To find the shear strain between [010] and [100] at which SbSI (Pnma) has a band gap of 1.327 eV (within 0.006 eV), I did a series of LDA runs with VASP. I should mention that I'm limited to 0, +1.5, +3 and +4.5 %, and runs at any other setting aren't possible.

I started at +1.5 %, which gave 1.405 eV.

Since the result is above the target and one run says nothing about the direction, I ran a second calculation at +4.5 %, which came to 1.329 eV.

That falls within the tolerance, so no further runs were needed.